Sc3InN4 (Cmmm): setting the lattice parameter c by varying the share of Sc replaced by Al

A lattice parameter c of 3.2329 Å, within 0.0100 Å, is targeted for Sc3InN4 (Cmmm) by varying the share of Sc replaced by Al. All runs were made in Quantum ESPRESSO with PBE. Only a fixed set of settings can be used for the runs, namely 0, 33.3, 66.7 and 100 %.

The initial run was done at 66.7 % and yields 3.1212 Å. This is too low, and from one run the direction to go is not known, so a second run is made at 33.3 %. It gives 3.1418 Å. Moving in the same direction, a run at 0 % was made, since the last step did not go far enough. It yields 3.2329 Å. This falls within the tolerance, so the search is complete after three runs.